# Crystals of space group P2_1/c screened for a given bulk modulus

Calculations with PET-MAD-S 1.6 in UPET were made, one candidate at a time, to find which of 10 crystals of space group P2_1/c had a bulk modulus of 42.46 GPa within 6.00 GPa. For each candidate the formation energy was known from earlier calculations, as listed in the following table.

```
candidate  formation energy (eV/atom)
LiScN2F2                       -2.085
Na3YF6                         -3.554
LiScN2Cl2                      -1.293
ZnSiN2                         -0.908
BeCuN                          -0.451
BeInN                          -0.472
WMoC                           -0.103
RuSb4                          -0.055
PdPtTe4                        -0.270
RuAs4                          -0.226
```

Previous results for crystals of space group P2_1/c indicated that the bulk modulus mostly rose with the formation energy, those with a higher formation energy having a higher bulk modulus. The search followed this.

The search began with BeCuN, which gave 144.72 GPa.

This was too high, so a crystal with a lower formation energy came next: LiScN2F2, whose formation energy was -2.085 eV/atom. It gave 57.14 GPa.

The result was too high. Next came Na3YF6, with a lower formation energy of -3.554 eV/atom, which gave 39.73 GPa.

That result was within the tolerance, and the search among the crystals ended with this one.